## Finding the share of Cl replaced by Br that gives YTaCl8 (P2) the wanted lattice parameter b

For YTaCl8 (P2), the share of Cl replaced by Br is varied until the lattice parameter b is 7.4216 Å within 0.0200 Å. Each run is a PBE+D3(BJ) calculation in VASP 6.6.1. Runs are possible only at 0, 25, 62.5, 87.5 and 100 %.

The first run, at 25 %, gives 7.5323 Å.

The result lies above the target, so a second run at 62.5 % is needed to find the direction. It gives 7.6699 Å.

The last step went the wrong way, so the next run is at 0 %, on the other side. It gives 7.4280 Å.

The search ends with this run, as the result lies within the tolerance.